**Finding the biaxial strain in the (010) plane that gives Sr2ZrO4 (Pbam) the wanted density**

This search concerns Sr2ZrO4 (Pbam). We want the biaxial strain in the (010) plane at which its density is 5.079 g/cm³, within 0.004 g/cm³. All runs use rigid-ion Morse in LAMMPS. Pick the setting from this list: -1, -0.5, 0, +0.5 and +1 %. Other values cannot be run.

At +0.5 %, the first run gives 5.054 g/cm³. The value so far is too low. Since stretching a crystal usually lowers its density, we move to -0.5 %. It gives 5.097 g/cm³. A linear estimate from the last two runs gives about -0.08 %. The nearest setting available is 0 %. There we get 5.076 g/cm³. That meets the target of 5.079 g/cm³. No more runs are needed.